**Finding the biaxial strain in the (001) plane that gives Pt2NCl (P-4m2) a chosen in-plane stress**

This section looks for the biaxial strain in the (001) plane at which the in-plane stress of Pt2NCl (P-4m2) comes to -1.37 GPa (to within 0.20 GPa). The calculations use PBEsol in VASP 6.6.1. Calculations can be run only at the following settings: -1.6, -0.8, +0.8 and +1.6 %.

Starting at -1.6 %, we obtain -2.64 GPa.

As things stand the result is too low. We know that more stretching needs more tensile stress, and this points towards +0.8 %. That setting gives 1.17 GPa.

A straight line through the last two runs reaches the target at about -0.80 %. The nearest available setting is -0.8 %, which gives -1.27 GPa.

That is close enough to the target to count, and the search ends here.